Target: a longitudinal speed of sound of 2.19 km/s for Ac (fcc), within 0.03 km/s. Setting to vary: share of Ac replaced by La. Each value is calculated with r2SCAN in the unnamed code. The available settings are 0, 25, 50, 87.5 and 100 %. No other values can be run.

The search begins at 25 %, where the value is 2.12 km/s.

That is below the target. A single run cannot tell the direction, so we also try 0 %. It gives 2.09 km/s.

The linear estimate from the last two runs is about 83 %. We take 87.5 %, the closest available setting. The result is 2.42 km/s.

So the answer lies between 25 % and 87.5 %. Next we try 50 %. Result: 2.29 km/s.

The search ends without a match. The target of 2.19 km/s falls between the results for 25 % and 50 %. These are neighbouring settings, but both miss the tolerance. We report 25 %, which gives 2.12 km/s. Linear interpolation puts the target near 35 %.